Target: a Poisson's ratio of 0.384 for Pt (fcc), within 0.003. Setting varied: share of Pt replaced by Pd. Each run is calculated with MACE-MPA-0 in MACE 0.3.16. The workflow accepts 0, 25, 50, 75 and 100 % as settings and no others.

At 50 %, the first run yields 0.367. Too low, but a single run cannot show which way to move. The second run, at 75 %, yields 0.355.

A straight line through the last two runs reaches the target at about 15 %. The nearest available setting is 25 %, which gives 0.383. The target of 0.384 is met within the tolerance after three runs.